**A search over crystals that contain molybdenum for a chosen maximum zone-centre phonon frequency without LO shift**

Which of 15 crystals that contain molybdenum has a maximum zone-centre phonon frequency without LO shift of 390.57 cm⁻¹, give or take 20.00 cm⁻¹? To answer this, we calculate the maximum zone-centre phonon frequency without LO shift of one candidate after another, using PET-OMat-S in UPET.

For every candidate the mean nearest-neighbour distance is known from earlier calculations, and the table below summarises these values.

| candidate | structure | mean nearest-neighbour distance (Å) |
|---|---|---|
| GaMo4Se4S4 | Cm | 2.3859 |
| HfMoC | P3m1 | 2.1816 |
| AlMo | Cmmm | 2.6997 |
| Li12ReMoN8 | P-4m2 | 1.9764 |
| W3Mo2N5 | Amm2 | 2.1876 |
| NiMoO4 | Cmcm | 1.8171 |
| Al3Mo5 | I4/mcm | 2.5814 |
| PdMoSi2 | P2_1 | 2.4860 |
| Ga3Mo2 | P4/m | 2.5797 |
| Zr2TiMoSi8 | P2 | 2.5589 |
| TiTaIrMo | F-43m | 2.7433 |
| TaVMo2P4 | Pmm2 | 2.4493 |
| TiCoNiMo | F-43m | 2.5632 |
| Nb3MoCN3 | Pmm2 | 2.1801 |
| AlNi2Mo | Heusler | 2.5569 |

We can guide the search with a trend seen in earlier results for crystals that contain molybdenum: where the mean nearest-neighbour distance is larger, the maximum zone-centre phonon frequency without LO shift is mostly lower.

Our first choice is TaVMo2P4. Its maximum zone-centre phonon frequency without LO shift is 413.20 cm⁻¹.

The result lies above the target. Following the rule of thumb, we pick a crystal whose mean nearest-neighbour distance is larger, namely PdMoSi2 (2.4860 Å), and obtain 395.53 cm⁻¹.

The search among the crystals is complete, since this one meets the target of 390.57 cm⁻¹.